Worked exercise: using PET-OMat-S in UPET, determine the pressure for which the density of Co5Ni2SiGe3 (P-6m2) equals 8.282 g/cm³ to within 0.030 g/cm³. Only the settings 0, 3, 6, 9 and 12 GPa can be computed. Intermediate values are not available.

The first run, at 9 GPa, gives 8.627 g/cm³.

It is known that pressure raises the density. With the present result too high, that points us towards 3 GPa, and the calculation there gives 8.371 g/cm³.

Drawing a straight line through the two most recent results, we expect the target near 0.9 GPa. We therefore run at 0 GPa, the closest setting to hand, and obtain 8.230 g/cm³.

Between 0 GPa and 3 GPa there are no further settings, and although their results straddle 8.282 g/cm³, neither is close enough. We report 0 GPa as the closest, at 8.230 g/cm³. Drawing a straight line between the two results, the target would be met at about 1.1 GPa.